TaAlCoRu (P4mm): reaching a target mean nearest-neighbour distance by varying the pressure

This entry searches for the pressure at which TaAlCoRu (P4mm) has a mean nearest-neighbour distance of 2.5865 Å, within 0.0010 Å. All runs use MACE-MPA-0 in MACE. Runs are available only at 0, 2, 4 and 6 GPa.

Starting at 0 GPa gives 2.6112 Å. Current value: too high. It is known that pressure usually brings the atoms closer together. That points to 2 GPa, which gives 2.6025 Å. A straight line through the two latest runs meets the target at about 5.7 GPa. At 6 GPa, the nearest setting, the run gives 2.5865 Å. This meets the target of 2.5865 Å. No further runs.